# Finding a specified density among crystals of three elements

Aim of this experiment: find, among 13 crystals of three elements, one with a density of 3.08 g/cm³ (tolerance 0.10 g/cm³). Method: optB88-vdW in CP2K 2026.2, one candidate after the other. We already know the mean atomic mass of all candidates, as listed here.

| candidate | structure | mean atomic mass (u) |
|---|---|---|
| SrPd2P2 | I4/mmm | 72 |
| Si2SnO6 | C222 | 30 |
| BaMg2Si2 | I4/mmm | 48 |
| TiBr2F2 | Cmmm | 49 |
| SrGeN2 | P4/nmm | 47 |
| ZrWS4 | P2/m | 67 |
| GeSnN2 | I-42d | 55 |
| Ta2CN | P-6m2 | 97 |
| Na2ClF | P4/mmm | 25 |
| ZrV2N3 | P-3m1 | 39 |
| BaZrS3 | P3m1 | 65 |
| NbWS4 | Pmma | 67 |
| KLaTe2 | R-3m | 108 |

Previous results for crystals of three elements suggest a rule we can use here: a higher mean atomic mass mostly comes with a higher density. We pick candidates accordingly.

1. For SrPd2P2, the first candidate, the density is 6.63 g/cm³.
2. Too high. The next candidate should have a lower mean atomic mass, so we take SrGeN2, whose mean atomic mass is 47 u. Result: 5.36 g/cm³.
3. Since we are above the target, we move to a lower mean atomic mass. Si2SnO6, at 30 u, gives 3.09 g/cm³.

That meets the target of 3.08 g/cm³, so the search stops with this crystal.